For ZrSnTe4 (single layer), we look for the biaxial strain in its plane that gives a mean nearest-neighbour distance of 2.930 Å within 0.001 Å. The mean nearest-neighbour distance is calculated with PBE, using GPAW. The available settings are -2, -1, 0, +1 and +2 %. Values between them cannot be run.

The first run, at +2 %, gives 2.937 Å.

The next run uses 0 % and gives 2.923 Å. This choice follows from two facts: the value so far is too high, and stretching a crystal usually moves its atoms apart.

The linear estimate from the last two runs is about +1.0 %. At +1 %, the nearest available setting, the result is 2.930 Å.

This result is within the tolerance, and the search ends after three runs.